Matching a set volume per atom among crystals that contain lead

This search goes through 13 crystals that contain lead, one at a time, until one shows a volume per atom of 26.8 Å³ within 0.7 Å³. Method: PBEsol in GPAW. Each candidate is listed with its mean atomic mass, which is already known.

```
candidate           mean atomic mass (u)
SnPb (P2/c)                       162.95
Pb4TeSe2S (Pmm2)                  143.30
Sr2TiPbO6 (P4mm)                   52.63
TaPbSe2 (P-6m2)                   136.52
SiSn2Pb (Pmm2)                    118.18
ZnPbTe2 (I4/mcm)                  131.94
TiSnPb2O6 (R3m)                    67.70
ZrNbPb2O6 (P4/m)                   69.45
ZrSnPb2O6 (Fm-3m)                  72.03
CdPbTe2 (P-4m2)                   143.70
LiAlAuPb (F-43m)                  109.52
CaPbSb4O12 (P-31m)                 51.46
Pb3Te2S (I4/mmm)                  151.48
```

For crystals that contain lead, earlier calculations found a larger volume per atom mostly where the mean atomic mass is higher. The next candidate is picked on that basis. The search begins with SnPb, whose volume per atom is 28.9 Å³. That is too high, so the next candidate should have a lower mean atomic mass: Pb3Te2S, with 151.48 u, which gives 30.8 Å³. Against the rule of thumb, Pb3Te2S moved the result away from the target. So the mean atomic mass is not the only factor. Searching on. Since the value is too high, ZnPbTe2 is tried next for its lower mean atomic mass of 131.94 u. It gives 27.0 Å³. This is the crystal sought, and the search ends.